The question addressed here is at which share of Re replaced by W the lattice parameter c of ReO3 (ReO3 type) comes to 6.65 Å, allowing a deviation of 0.01 Å. Calculations with MACE-MPA-0, run in MACE, are used to answer it. Calculations in this data set can be run only at 0, 33.3, 66.7 and 100 %, and no intermediate settings are available.

At 0 %, the starting point, the calculation yields 6.57 Å. The search began at one end of the settings, where the result turned out too low. Only one direction was left open after that, and the following run, at 33.3 %, gave 6.62 Å.

According to a linear estimate based on the last two runs, the target is reached at about 53 %. The nearest available setting is 66.7 %, where the result is 6.65 Å. With this the search was complete, since the result is within the tolerance.

All of the runs discussed so far are collected in the following table, in the order in which they were made.

\begin{tabular}{lr}
\hline
share replaced (\%) & c (Å) \\
\hline
0 & 6.57 \\
33.3 & 6.62 \\
66.7 & 6.65 \\
\hline
\end{tabular}